For W3Mo5 (C2), the biaxial strain in the (001) plane is sought at which the density equals 13.779 g/cm³ to within 0.040 g/cm³. The density is calculated with PBEsol using SIESTA 5.4.2. No settings other than -2.4, -1.2, 0, +1.2 and +2.4 % could be computed in this series.

The first run, at -1.2 %, gave 13.950 g/cm³.

Given that stretching a crystal usually lowers its density, a value that is too high indicates on which side the next setting should lie. Accordingly, 0 % was chosen and gave 13.766 g/cm³.

The result agrees with the target of 13.779 g/cm³ within the tolerance, so no further runs are needed. The search took two runs.

Interpolating between the runs, exactly 13.779 g/cm³ would be reached at about -0.08 %.